Finding the biaxial strain in the (010) plane that sets the strain normal to the plane of ZrTaSiGe (Pmm2)

Which biaxial strain in the (010) plane brings the strain normal to the plane of ZrTaSiGe (Pmm2) to -0.536 %? We accept results within 0.100 %. Each run is done with VASP at the PBEsol level. Only the settings -1, -0.5, +0.5 and +1 % are available for runs.

At -0.5 %, the first calculation gives 0.485 %. The last result is too high. The relevant physics is that a crystal that is stretched in a plane usually gets thinner across it. +1 % lies on the side this suggests. Its result is -0.963 %. Drawing a straight line through the last two results gives about +0.56 %. The next run is at +0.5 %, the nearest option. The result is -0.475 %. This value is close enough to the target of -0.536 %. The search took three runs.